### Solution: choosing among crystals that contain germanium by effective hole mass

Problem: which of 12 crystals that contain germanium has an effective hole mass of 2.205 mₑ, to within 0.100 mₑ? We calculate the effective hole mass with PBEsol in VASP, one candidate at a time.

The band gap of every candidate is already known from previous calculations. The values are collected here:

| candidate | structure | band gap (eV) |
|---|---|---|
| HfSiGeSnO8 | Cmm2 | 2.084 |
| Sr2ZrGeO6 | Amm2 | 2.330 |
| Rb2Ag2SiGeO6 | C2 | 1.425 |
| Hf2SiGeO8 | P2/c | 4.783 |
| Zr4NiPt3Ge4 | R3m | 0.886 |
| Ti3GeO8 | P2 | 2.135 |
| CaMg7Ge4 | P-43m | 0.414 |
| Na4SiGeO6 | Cm | 3.335 |
| ZrSiGeSnO8 | I-4m2 | 2.880 |
| Ti2NiPtGe2 | R3m | 0.813 |
| MgGeO3 | C2/c | 2.588 |
| Ca2GeO4 | P2_1/c | 3.954 |

Earlier results for crystals that contain germanium show that those with a larger band gap mostly have a larger effective hole mass. We use this to decide which candidate to try next.

1. The first calculation, for Sr2ZrGeO6, gives 1.441 mₑ.
2. The result is below target, so MgGeO3, with a larger band gap of 2.588 eV, is next. It gives 2.027 mₑ.
3. With the value too low, the next choice is ZrSiGeSnO8, which has a larger band gap of 2.880 eV and gives 2.428 mₑ.

The search ends here without a match. From the results so far and the rule we used to guide the search, the crystal we want should have a band gap between 2.588 eV and 2.880 eV, but none of the untried candidates falls in that range. The closest result was that of MgGeO3, at 2.027 mₑ.